Finding the pressure that gives H4CSN2 (Pnma) the wanted minimum direct gap

We look for the pressure that gives H4CSN2 (Pnma) a minimum direct gap of 3.374 eV, within 0.010 eV. Each run is an r2SCAN-L calculation in VASP. We did not relax the structures with the same method. The relaxation was done before, with r2SCAN+D3(BJ). Pick the setting from this list: 0, 1.5, 3 and 4.5 GPa. Other values cannot be run.

We start at 3 GPa. The result is 3.288 eV. The result is below the target. To find the direction, we run at 0 GPa. This gives 3.494 eV.

A straight line through the last two points crosses the target near 1.7 GPa. The closest setting we can run is 1.5 GPa. It gives 3.380 eV. We are close enough to 3.374 eV now, so we stop. In total we made three runs.

The following table gives each run from the steps above, in the order they were made.

| pressure (GPa) | minimum direct gap (eV) |
|---|---|
| 3 | 3.288 |
| 0 | 3.494 |
| 1.5 | 3.380 |